The task is to find the share of Cl replaced by Br at which CuCl (zinc blende) has a band gap of 0.980 eV, within 0.006 eV. For this, calculations are made with LDA in SIESTA 5.4.2. The choice of settings is limited, since a run can be set up only at 0, 25, 50, 75 and 100 %.

To begin with, a calculation is made at 25 %. It gives 1.047 eV. Since the value is too high and the right direction is not yet known, a second run is made at 75 %. This gives 0.979 eV.

The required accuracy has been reached, and the search is finished with two runs. When the results of the runs are interpolated, a setting of about 74.3 % is found for exactly 0.980 eV.